# Formation energy across crystals that contain titanium: locating a target value

To find a crystal with a formation energy of -2.775 eV/atom within 0.100 eV/atom among 11 crystals that contain titanium, candidates are calculated one after another with PBE in VASP 6.6.1.

The following table collects the mean nearest-neighbour distance of each candidate from earlier calculations.

```json
[
  {"candidate": "SrCaZrTiO6", "structure": "F-43m", "mean nearest-neighbour distance (Å)": 2.149},
  {"candidate": "Ti4Al7Co", "structure": "Pmmm", "mean nearest-neighbour distance (Å)": 2.721},
  {"candidate": "BaTiSnPbO6", "structure": "F-43m", "mean nearest-neighbour distance (Å)": 2.175},
  {"candidate": "Mg2Ti3O8", "structure": "P6_3mc", "mean nearest-neighbour distance (Å)": 1.963},
  {"candidate": "TiTa3NbC5", "structure": "R3m", "mean nearest-neighbour distance (Å)": 2.221},
  {"candidate": "BaTi2PbO6", "structure": "P4mm", "mean nearest-neighbour distance (Å)": 2.024},
  {"candidate": "Ti2N2O", "structure": "Cmc2_1", "mean nearest-neighbour distance (Å)": 1.859},
  {"candidate": "Ti2SiGe", "structure": "P4/mmm", "mean nearest-neighbour distance (Å)": 2.738},
  {"candidate": "Ti2MnRu", "structure": "P4/mmm", "mean nearest-neighbour distance (Å)": 2.612},
  {"candidate": "BaTi2PbO6", "structure": "Amm2", "mean nearest-neighbour distance (Å)": 2.026},
  {"candidate": "Ti2Nb4C3", "structure": "P-3m1", "mean nearest-neighbour distance (Å)": 2.167}
]
```

Earlier results for crystals that contain titanium show that those with a larger mean nearest-neighbour distance mostly have a higher formation energy, and this guides the choice of candidates. Calculation starts with Ti2MnRu, whose formation energy comes out at -0.524 eV/atom. The value is too high, which points to a smaller mean nearest-neighbour distance. The next candidate, BaTi2PbO6 (P4mm) at 2.024 Å, gives -2.717 eV/atom. This crystal meets the target of -2.775 eV/atom, so the search ends after two runs.